### Searching crystals of space group Cmcm for a given shear modulus

The task: find, among 9 crystals of space group Cmcm, a crystal whose shear modulus is 76 GPa within 2 GPa. We run PBEsol in VASP 6.6.1, one candidate at a time. For each candidate, the mean nearest-neighbour distance is already known from earlier calculations, as listed here.

```
candidate  mean nearest-neighbour distance (Å)
Ti3Ru                                    2.630
Si3Sn                                    2.399
MgMoO4                                   1.813
Na2Li                                    3.354
SrPd                                     2.937
TaSbO5                                   1.896
BaSi                                     2.921
K2AgP                                    2.873
ScSi                                     2.583
```

We can use what is known for crystals of space group Cmcm. In earlier results, those with a larger mean nearest-neighbour distance mostly had a lower shear modulus, so that is how we pick.

The first calculation, for BaSi, gives a shear modulus of 19 GPa. The result falls short, so we pick TaSbO5, whose mean nearest-neighbour distance is smaller at 1.896 Å. We get 77 GPa. That is close enough to 76 GPa. This crystal is the answer, and the search took two runs.